At which biaxial strain in the (001) plane does the mean nearest-neighbour distance of KLaTiO4 (P4/nmm) come to 2.1264 Å, within 0.0005 Å? This question is answered here with CHGNet 0.3.0 calculations in the chgnet package. Only the settings -2, -1, 0, +1 and +2 % were available for the runs.

I started with a run at 0 %, which gives 2.1294 Å.

It is known that stretching a crystal usually moves its atoms apart. As the current value was too high, this pointed towards -1 %, and that run returned 2.1266 Å.

This meets the target of 2.1264 Å within the tolerance, which brought the search to an end.